Calculations with PBEsol in Quantum ESPRESSO are made one candidate at a time to find which of 13 crystals that contain ruthenium has a volume per atom of 12.609 Å³, within 0.100 Å³. The mean atomic mass of each candidate is already known and is listed below.

```
candidate    structure  mean atomic mass (u)
CoRu              Cmmm                 80.00
YRu3Si2         P6/mmm                 74.71
PtRuW6          P4/mmm                174.90
AgRu         NiAs type                104.47
TiV2RuO6            R3                 34.68
Sr2TiRuO6         I4/m                 42.02
NiRuSiGe        Pmn2_1                 65.12
Ru5Si4Ge          R-3m                 69.03
CuRuSi2         P4/mmm                 55.20
NiRh2Ru           P3m1                 91.40
Ba3RuSn2O9       P-3m1                 59.63
Mn3In2Ru3C2       P4mm                 72.17
RuGe2           I4/mmm                 82.11
```

As a guide, earlier data on crystals that contain ruthenium show that the volume per atom is mostly larger for those whose mean atomic mass is higher.

The first candidate is AgRu, with a calculated volume per atom of 14.887 Å³. Since the value exceeds the target, a crystal with a lower mean atomic mass is chosen next. This is CuRuSi2, at 55.20 u, which gives 12.608 Å³. The search ends here, since this crystal meets the target within the tolerance.